The goal is the strain along [1-100] under uniaxial stress at which TaMoTeSe3 (P3m1) has a mean nearest-neighbour distance of 2.6003 Å, to within 0.0006 Å. Each run uses rev-vdW-DF2 in VASP 6.6.1. Calculations can be done for -1.5, -1, -0.5 and 0 % and for no other setting.

A first calculation at -0.5 % gives 2.6044 Å. So far the result is too high. We know that stretching a crystal usually moves its atoms apart. That points to -1.5 %, which gives 2.5967 Å. A straight line through the last two runs reaches the target near -1.03 %. The nearest available setting is -1 %, which gives 2.6004 Å. Close enough to the target of 2.6003 Å. The search ends after three runs.